**The share of Te replaced by Se at which TiSn3Te4S4 (C2/m) reaches a given density**

The runs below search for the share of Te replaced by Se that gives TiSn3Te4S4 (C2/m) a density of 5.40 g/cm³, allowing 0.02 g/cm³ either way. They were done with PET-OMAD-S in UPET. Within this data set, results can only be looked up at 0, 25, 50, 75 and 100 %.

A first run is made at 50 %. It gives 5.21 g/cm³.

The result lies below the target. To learn which way to go, a second run is made at 100 %, giving 4.96 g/cm³.

That moved away from the target. The search therefore turns to 25 %, on the other side, which gives 5.31 g/cm³.

Drawing a straight line through the last two results puts the target near 6 %. The closest setting that can be used is 0 %, and it gives 5.40 g/cm³.

This is within the tolerance, and the search ends after four runs.

Below, the runs described in this section are gathered in one table, kept in the order in which they were made.

```
share replaced (%),density (g/cm³)
50,5.21
100,4.96
25,5.31
0,5.40
```